Which of 11 crystals that contain indium has an effective hole mass of 0.247 mₑ, within 0.020 mₑ? We calculate the effective hole mass with PBEsol in ABINIT, one candidate at a time.

From earlier calculations, we already know the band gap of each candidate. They are listed here.

| candidate | structure | band gap (eV) |
|---|---|---|
| Al3InAs2P2 | P-4m2 | 1.21 |
| YSc2InN4 | C2/m | 0.87 |
| Ga4InN5 | I-4 | 1.18 |
| Al3Ga2InP6 | Cm | 1.37 |
| Sc2GaInO6 | P-3m1 | 2.18 |
| ScGa2InO6 | P-3m1 | 2.10 |
| Al10GaInN12 | C2/m | 3.42 |
| InBN2 | P-4m2 | 0.80 |
| GaInP2 | Pmn2_1 | 0.98 |
| Y4Sc2GaInN8 | Cm | 0.72 |
| GaIn3P4 | Pmm2 | 0.71 |

For crystals that contain indium, earlier results suggest that a larger band gap usually goes with a larger effective hole mass. This helps us decide which candidate to try. The first candidate is Sc2GaInO6, and its effective hole mass comes out as 0.691 mₑ. We are above the target, so we go to Al3Ga2InP6, whose band gap of 1.37 eV is smaller. This gives 0.279 mₑ. From a linear estimate through the last two points, the target lay near a band gap of 1.31 eV. The nearest candidate left was Al3InAs2P2, with 1.21 eV. Its result was 0.250 mₑ. This is within the tolerance of the target, so this crystal is the one we were looking for.